### Searching among films with (11-20) faces for a crystal with a chosen ionisation energy

The aim is to find which of 8 films with (11-20) faces has an ionisation energy of 5.92 eV, within 0.06 eV, calculating one candidate at a time with r2SCAN+D3(BJ)-ATM in the unnamed code. As input, the calculations used structures previously relaxed with r2SCAN. Each candidate's band gap, taken from earlier calculations, appears in the following table.

| candidate | crystal structure | film | band gap (eV) |
|---|---|---|---|
| GaInS3(11-20) | R3c | 12.7 Å | 1.8 |
| ZnCdSe2(11-20) | P3m1 | 12.4 Å | 1.9 |
| LiNbO2(11-20) | P6_3/mmc | 7.2 Å | 0.5 |
| Zn4SeS3(11-20) | P3m1 | 9.6 Å | 2.9 |
| AlGa4As5(11-20) | R3m | 8.0 Å | 1.3 |
| TiO2(11-20) | P6_222 | 12.4 Å | 3.6 |
| Cd3Hg2Se2S3(11-20) | R3m | 8.6 Å | 1.4 |
| AlGa2AsP2(11-20) | P3m1 | 5.9 Å | 0.7 |

For films with (11-20) faces, earlier results indicate that ionisation energy is mostly higher where band gap is larger. The search uses this to pick candidates. The search begins with AlGa2AsP2(11-20), which gives 5.64 eV. The value lies below the target. A candidate with a larger band gap is needed. Cd3Hg2Se2S3(11-20), at 1.4 eV, gives 5.90 eV. With this result the crystal that was looked for has been found.